Search over 11 crystals that contain lead for a minimum direct gap of 2.852 eV, to within 0.100 eV. Calculations: PBEsol in Quantum ESPRESSO, one crystal at a time.

Earlier calculations already give the formation energy of every candidate. Listed below.

| candidate | formation energy (eV/atom) |
|---|---|
| SnPb4Te3S2 (R-3m) | -0.405 |
| MgSn2PbO6 (P4/mmm) | -1.496 |
| Li2Ta2PbO7 (I4/mmm) | -2.502 |
| CaPbO2 (Pmma) | -1.985 |
| SrCaTiPbO6 (I-4) | -2.459 |
| BaZrPb2Se7 (Imma) | -0.705 |
| NbInPb2O6 (P4/mmm) | -1.792 |
| TaPb2BiO6 (R-3) | -1.784 |
| NaLaPb2O6 (I-42m) | -1.624 |
| MgZrHfPbO6 (I-4) | -2.776 |
| Ge3PbS4 (Cm) | -0.351 |

In earlier results for crystals that contain lead, a smaller minimum direct gap was mostly found together with a higher formation energy. This steers the choice.

1. Began with MgSn2PbO6 and got 2.630 eV.
2. That is below the target. Moved to a lower formation energy with NaLaPb2O6, at -1.624 eV/atom. Result: 0.150 eV.
3. The result for NaLaPb2O6 runs counter to the rule and away from the target, which shows the formation energy is not all that matters. The search goes on. Since the last result is too low, tried MgZrHfPbO6 (a lower formation energy, -2.776 eV/atom) and got 3.121 eV.
4. From a linear estimate the target should lie at a formation energy of about -2.672 eV/atom. The nearest candidate still untried is Li2Ta2PbO7, at -2.502 eV/atom, which gives 2.811 eV.

Match found: this is the crystal that was looked for. Search closed.